Target minimum direct gap of SrTiO3 (cubic perovskite): scan over strain along [111] under uniaxial stress

The task was to find the strain along [111] under uniaxial stress at which the minimum direct gap of SrTiO3 (cubic perovskite) reached 2.34 eV, within 0.02 eV. This was answered with calculations using r2SCAN in VASP 6.6.1. Only the settings -4.5, -3, -1.5 and 0 % were accessible to the calculations.

Starting at 0 %, the calculation returned 2.59 eV.
The opening run sat at one end of the range of settings, and its result was too high. That left settings on one side only, and the run at -3 % that followed gave 2.39 eV.
That moved toward the target without reaching it, and we continued to -4.5 %, which gave 2.27 eV.
No setting met the requirement. The neighbouring settings -4.5 % and -3 % gave results on either side of 2.34 eV, and both were outside the tolerance. -3 % came closest, at 2.39 eV, and linear interpolation placed the target at roughly -3.6 %.